**Effect of biaxial strain in the (001) plane on the effective hole mass of SrTiSnPbO6 (Pmm2)**

The question is at which biaxial strain in the (001) plane the effective hole mass of SrTiSnPbO6 (Pmm2) reaches 0.75 mₑ, within 0.01 mₑ. We answer it with LDA calculations in the unnamed code. Only the settings -3, -1.5, 0, +1.5 and +3 % can be used here, so any value in between has to be judged from these runs.

The first run, at 0 %, gives 0.62 mₑ. The value is below the target. With only one point we cannot tell the direction, so we try -1.5 %, which gives 0.57 mₑ.

From a linear estimate through the last two points, the target should be reached at roughly +3.9 %. Running at the nearest setting, +3 %, gives 0.77 mₑ. Between 0 % and +3 % the value crosses the target, so we run at +1.5 % and get 0.71 mₑ. Neither +1.5 % nor +3 % gives a result within the tolerance, although the target of 0.75 mₑ falls between them and no setting lies in between. The nearer one is +3 %, with 0.77 mₑ. Linear interpolation suggests the target would be reached at about +2.5 %.

All of the runs discussed so far are summarised below, in the order in which they were performed.

```
strain (%)  hole mass (mₑ)
0                     0.62
-1.5                  0.57
3                     0.77
1.5                   0.71
```